Screening crystals of space group P3m1 for a target maximum zone-centre phonon frequency without LO shift

The aim is to find, among 13 crystals of space group P3m1, a crystal whose maximum zone-centre phonon frequency without LO shift is within 20.0 cm⁻¹ of 184.3 cm⁻¹. Each candidate is calculated in turn with PBEsol in VASP. From earlier calculations, the candidates have the following bulk moduli.

```
candidate     bulk modulus (GPa)
ScAlAs2                    62.65
BaAlSiH                    53.49
Mg3Zn2CdS6                 64.22
MgCd2AsP                   63.60
ZnCd3TeSe3                 51.60
NiPdSi                    121.40
Cd4Hg2Te3Se3               45.77
AgGaS2                     85.27
Mg6TeS5                    53.05
AlSb2P2N                   62.43
GaB2SbP2                  108.30
ZrHfCN                    252.16
HgCdSe2                    51.51
```

The choice uses the trend found earlier for crystals of space group P3m1: a higher bulk modulus mostly comes with a higher maximum zone-centre phonon frequency without LO shift.

1. First, Mg6TeS5 is calculated, giving 401.1 cm⁻¹.
2. Too high. The next candidate has a lower bulk modulus: Cd4Hg2Te3Se3, at 45.77 GPa, gives 189.2 cm⁻¹.

This result is within tolerance of the target, so this is the crystal sought.